## Search over share of N replaced by C for a target lattice parameter a of ZrHf5N6 (C2/m)

It is to be determined at which share of N replaced by C the lattice parameter a of ZrHf5N6 (C2/m) is 16.88 Å, with a tolerance of 0.01 Å. PET-MAD-S 1.6 calculations in UPET 0.3.1 are used for this. Only the settings 0, 33.3, 50, 83.3 and 100 % are available for the runs.

A first run was made at 0 %, giving 16.70 Å. Since the first run, at an extreme setting, gave a value that was too low, the settings on one side only are left. The next run is made with 50 %, giving 16.88 Å. As the target is reached within the tolerance, the search is stopped. Two runs were made in all.